Task: find the share of Ge replaced by Si at which the mean nearest-neighbour distance of Ge3Sn3N8 (Imm2) reaches 1.9130 Å, within 0.0050 Å. Calculations with PBEsol in VASP 6.6.1 answer this. The available settings are 0, 33.3, 66.7 and 100 %, and nothing in between can be run.

Run one: 33.3 %, giving 1.9622 Å. That is too high. One run cannot show which way to go, so a second one follows at 0 %. It gives 1.9956 Å. The last step went the wrong way. Next comes 66.7 %, on the other side. It gives 1.9156 Å. That is within the tolerance of the target, so the search ends.

Every run mentioned so far is collected in the following table, first to last.

| share replaced (%) | mean nearest-neighbour distance (Å) |
|---|---|
| 33.3 | 1.9622 |
| 0 | 1.9956 |
| 66.7 | 1.9156 |